# Matching a set ionisation energy within a group of films with (110) faces

The search looks among 12 films with (110) faces for one with an ionisation energy of 6.18 eV, within 0.10 eV. Each candidate is calculated in turn with PBEsol in GPAW. The following table shows the band gap for each candidate, taken from earlier calculations.

| candidate | crystal structure | film | band gap (eV) |
|---|---|---|---|
| LiI(110) | rock salt | 10.5 Å | 3.57 |
| MgSiAs2(110) | I-42d | 12.6 Å | 0.94 |
| CsRbCl2(110) | P4/mmm | 6.7 Å | 4.61 |
| CsCl(110) | CsCl type | 5.7 Å | 4.45 |
| Cs2Ga2Br3Cl3(110) | Fmm2 | 15.0 Å | 0.96 |
| AlAgSe2(110) | I-42d | 4.2 Å | 2.55 |
| SiGe(110) | zinc blende | 9.8 Å, H-capped | 0.98 |
| K2NaF3(110) | – | 11 Å, Na at the surface | 4.73 |
| InAlN2(110) | P4/mmm | 4.4 Å | 0.22 |
| SiCO4(110) | C222_1 | 13.3 Å | 2.96 |
| ZnCl2(110) | I-42d | 9.7 Å | 3.71 |
| Zn5Se3S2(110) | – | 10 Å, S at the surface | 1.76 |

Earlier results for films with (110) faces show that those with a larger band gap mostly have a higher ionisation energy. This trend guided the choice of candidates. The search begins with SiGe(110), which gives 4.49 eV. The result is below the target. So the next candidate has a larger band gap: SiCO4(110), at 2.96 eV. It gives 8.58 eV. By a linear estimate, the target lies at a band gap of about 1.80 eV. The nearest candidate left is Zn5Se3S2(110) (1.76 eV). It gives 5.75 eV. The value is too low. The search moves to a larger band gap. AlAgSe2(110), with 2.55 eV, gives 6.14 eV. The crystal meets the condition. The search took four runs.